## Matching a wanted maximum gap near the Fermi level among antimony-doped crystals

Which of 12 antimony-doped crystals has a maximum gap near the Fermi level of 2.50 eV, within 0.08 eV? To find out, the maximum gap near the Fermi level is calculated with r2SCAN in the unnamed code, one candidate at a time.

Earlier calculations supply one number per candidate, the distance to the site's neighbours:

```
candidate   crystal structure                             defect  mean distance to neighbours (Å)
AlGa3P4                 P-4m2         Sb-doped, cell of 32 atoms                             2.55
Ti3Pb2O8                 C2/m         Sb-doped, cell of 26 atoms                             1.99
Sn4Se7S                     –  Sb-doped, sheet, cell of 36 atoms                             2.92
Zn2PN3                 Cmc2_1         Sb-doped, cell of 36 atoms                             2.31
BaSr2Ti3O9              P-3m1         Sb-doped, cell of 45 atoms                             1.97
SiGe3O8                  C2/m         Sb-doped, cell of 48 atoms                             1.99
CdSe              zinc blende         Sb-doped, cell of 32 atoms                             2.81
MgZn4Te5                  R3m         Sb-doped, cell of 30 atoms                             2.60
Si3Ge4Sn                P-43m         Sb-doped, cell of 32 atoms                             2.62
GaCuHg2Se4              I-42m         Sb-doped, cell of 32 atoms                             2.81
ThS2                     Pnma         Sb-doped, cell of 24 atoms                             3.32
ZnSiN2                 Pna2_1         Sb-doped, cell of 32 atoms                             2.05
```

The search is guided by earlier results for antimony-doped crystals, in which a larger distance to the site's neighbours usually came with a smaller maximum gap near the Fermi level. We begin with Sb-doped CdSe. Its maximum gap near the Fermi level comes out as 1.05 eV. The result is too low. Aiming higher, we pick a candidate with a smaller distance to the site's neighbours, namely Sb-doped Ti3Pb2O8 with 1.99 Å, and obtain 1.89 eV. That is too low, so the next candidate should have a smaller distance to the site's neighbours: Sb-doped BaSr2Ti3O9, at 1.97 Å. It gives 2.45 eV. The value lies within the tolerance, which makes this crystal the answer to the search.